This search goes through 13 crystals of three elements, one at a time, until one shows a minimum direct gap of 6.935 eV within 0.200 eV. Method: RPBE in Quantum ESPRESSO. These calculations use structures previously relaxed with PBE.

For guidance, the known mean atomic mass of all candidates:

| candidate | mean atomic mass (u) |
|---|---|
| CrBi2O6 (I-42m) | 62.88 |
| CaMgF4 (Cmc2_1) | 23.40 |
| TiZnO3 (R3c) | 32.25 |
| Sc3Al2N5 (C2/m) | 25.89 |
| SiGeO4 (P2_1/c) | 27.45 |
| YInN2 (P4/nmm) | 57.94 |
| Y5Al3O12 (P-1) | 35.87 |
| Al3Ga5O12 (P1) | 31.08 |
| CdHgS2 (P3m1) | 94.28 |
| NaAgO (I4/mmm) | 48.95 |
| Al5InSb6 (P31m) | 81.69 |
| PbTiO3 (cubic perovskite) | 60.61 |
| In5AsP4 (I-4m2) | 77.29 |

Guide for the choice: in earlier results for crystals of three elements, mean atomic mass and minimum direct gap mostly move in opposite directions, a higher mean atomic mass with a smaller minimum direct gap. The first candidate is YInN2. Its minimum direct gap comes out as 0.894 eV. Since the value is too low, CaMgF4 is tried next for its lower mean atomic mass of 23.40 u. It gives 7.057 eV. Close enough to 6.935 eV, so this crystal is the one looked for.